### Screening crystals of space group P3m1 for a given minimum direct gap

My goal was to find, among 11 crystals of space group P3m1, one whose minimum direct gap comes to 0.95 eV within 0.08 eV. I ran PBE+D3(BJ) calculations in VASP 6.6.1 for one candidate at a time.

I already had the formation energy of every candidate from previous calculations, listed below.

```
candidate    formation energy (eV/atom)
WMo3Se7S                         -0.684
Ga8Te3Se3S2                      -0.459
ZrSn3SeS7                        -0.770
PbI2                             -0.935
ZnHgS2                           -0.488
YScO3                            -3.567
AlGaSbAs                         -0.198
LaAlTe3                          -0.832
Sn5Se9S                          -0.380
ZrHfSnSe6                        -1.012
AlGa2InS4                        -0.717
```

Among crystals of space group P3m1, a higher formation energy has mostly gone with a smaller minimum direct gap in earlier results. I let that steer which candidate to try.

First up was ZnHgS2, at 0.45 eV.

Too low. Next I took PbI2, whose formation energy is lower (-0.935 eV/atom), and got 2.19 eV.

The last two points, on a straight line, suggest a formation energy of about -0.616 eV/atom. Among those left, WMo3Se7S is nearest with -0.684 eV/atom. It came out at 0.96 eV.

So this is the crystal I was looking for, and I stopped after three runs.